# Selection among cadmium-doped crystals that contain sulfur by substitution energy

The aim is to identify, among 10 cadmium-doped crystals that contain sulfur, a crystal whose substitution energy is 1.248 eV within 0.100 eV. Candidates are calculated sequentially with r2SCAN, using the unnamed code. The distance to the site's neighbours of each candidate is known from earlier calculations and is listed below.

```
candidate  crystal structure                                                              defect  mean distance to neighbours (Å)
Cu2AgPS4               I-42m                                          Cd-doped, cell of 32 atoms                            2.527
InS                     Pnnm                                          Cd-doped, cell of 32 atoms                            2.647
LiAuS                   Fddd                                          Cd-doped, cell of 24 atoms                            2.773
Ga2S3                   P6_1                                          Cd-doped, cell of 30 atoms                            2.530
Cu2ZnSnS4                I-4                                          Cd-doped, cell of 32 atoms                            2.503
NaLuS2                  R-3m                                          Cd-doped, cell of 28 atoms                            2.848
ScTlS2              P6_3/mmc  Cd-doped, +1% biaxial strain in the (0001) plane, cell of 32 atoms                            2.678
CuInS2                 P-4m2                                          Cd-doped, cell of 32 atoms                            2.524
MgHgS2                    Cm                                          Cd-doped, cell of 32 atoms                            2.540
Cu2GeS3                 Imm2                                          Cd-doped, cell of 30 atoms                            2.520
```

Within cadmium-doped crystals that contain sulfur, earlier results associate a larger distance to the site's neighbours mostly with a higher substitution energy, which guides the choice. The first calculation, for Cd-doped Cu2ZnSnS4, gives 0.322 eV. This is below the target, so a crystal with a larger distance to the site's neighbours is taken next: Cd-doped Ga2S3, with a distance to the site's neighbours of 2.530 Å. It gives 1.224 eV. With this result the target of 1.248 eV is met within the tolerance, and the search among the crystals ends here.